Finding the biaxial strain in the (001) plane that gives Si3GeO8 (Immm) the wanted density

We want to find the biaxial strain in the (001) plane at which Si3GeO8 (Immm) has a density of 4.903 g/cm³, within 0.010 g/cm³. The runs are done with PBEsol in VASP. Keep in mind that calculations are available only at -1.5, -0.75, 0, +0.75 and +1.5 %, so the answer has to be one of these settings.

We start at 0 % and obtain 4.780 g/cm³. So far the result is too low. Recall that stretching a crystal usually lowers its density. Following that, we try -1.5 % next and obtain 4.904 g/cm³. That is close enough to the target of 4.903 g/cm³, and the search ends after two runs. If we interpolate between the runs, we expect precisely 4.903 g/cm³ at about -1.488 %.